The task is to find the share of Sc replaced by In that brings the density of CuScO2 (R-3m) to 5.978 g/cm³, within 0.090 g/cm³, with LDA+U calculations in the unnamed code. No settings other than 0, 33.3, 66.7 and 100 % were accessible to the calculations.

Starting at 33.3 %, the result is 5.392 g/cm³. Since the value is too low and one run leaves the direction open, the next run is at 66.7 %, giving 5.986 g/cm³. The result meets the target of 5.978 g/cm³ within the tolerance, so the search stops here.